### Finding a crystal with a target density among crystals of two elements

The question is which of 13 crystals of two elements has a density of 5.22 g/cm³, within 0.20 g/cm³. The density is calculated for one candidate at a time with PET-MAD-S 1.6+D3(BJ) in UPET.

For each candidate, the known mean atomic mass is given in the following table.

| candidate | structure | mean atomic mass (u) |
|---|---|---|
| InP | wurtzite | 73 |
| La2O3 | P-3m1 | 65 |
| InSe | C2/m | 97 |
| GaSb | zinc blende | 96 |
| CdF2 | rutile | 50 |
| TeBr4 | I4_1/amd | 89 |
| Hf8O13 | R-3 | 78 |
| HCl | I4mm | 18 |
| Si3N4 | P31c | 20 |
| BiBr | C2/m | 144 |
| MgS | P6_3mc | 28 |
| BN | wurtzite | 12 |
| GeO2 | P3_121 | 35 |

For crystals of two elements, earlier results show that those with a higher mean atomic mass mostly have a higher density. That helps decide which candidate to try next.

1. The first candidate is MgS, with a density of 2.09 g/cm³.
2. The value is below the target. A crystal with a higher mean atomic mass is needed, so I took TeBr4 (mean atomic mass of 89 u), and it gives 4.36 g/cm³.
3. The linear estimate from the last two results is a mean atomic mass of roughly 112 u. InSe, with 97 u, is the closest of those left, and its result is 5.99 g/cm³.
4. A linear estimate based on the last two results points to a mean atomic mass of around 93 u. I took GaSb, whose mean atomic mass of 96 u is closest, and got 5.60 g/cm³.

To sum up the four runs: the results and the search rule point to a mean atomic mass somewhere between 89 u and 96 u for the crystal we want. Looking through the candidates not yet tried, none has a mean atomic mass in that interval. The best result so far remains 5.60 g/cm³, for GaSb.